## Finding a crystal with a set effective electron mass among crystals of three elements

This search asks which of 8 crystals of three elements has an effective electron mass of 0.714 mₑ, within 0.020 mₑ. We calculate the effective electron mass with PBEsol in Quantum ESPRESSO, one candidate at a time. Earlier calculations give the minimum direct gap of each candidate, listed below.

| candidate | minimum direct gap (eV) |
|---|---|
| Ca2BeF6 (Immm) | 6.022 |
| CdPbS2 (P-4m2) | 1.292 |
| GaCuO2 (P6_3/mmc) | 1.706 |
| NaLi2F3 (P2/m) | 7.414 |
| MgZrO3 (I4/mcm) | 2.032 |
| La4SiO8 (C2/m) | 2.725 |
| Cs2PtCl6 (Fm-3m) | 1.938 |
| ZnCd7Se8 (P3m1) | 0.505 |

In earlier results, crystals of three elements whose minimum direct gap is larger mostly show an effective electron mass that is larger. The choice of candidates relies on this.

The first candidate is GaCuO2, with an effective electron mass of 0.476 mₑ. That is too low, so the next candidate has a larger minimum direct gap: La4SiO8, at 2.725 eV. It gives 0.620 mₑ. To raise the value, the next candidate is Ca2BeF6, with a larger minimum direct gap of 6.022 eV. It gives 0.601 mₑ. Against the rule of thumb, Ca2BeF6 lands further from the target. The minimum direct gap alone does not decide the outcome. To raise the value, the next candidate is NaLi2F3, with a larger minimum direct gap of 7.414 eV. It gives 0.718 mₑ. This is the crystal the search looks for, so the search stops.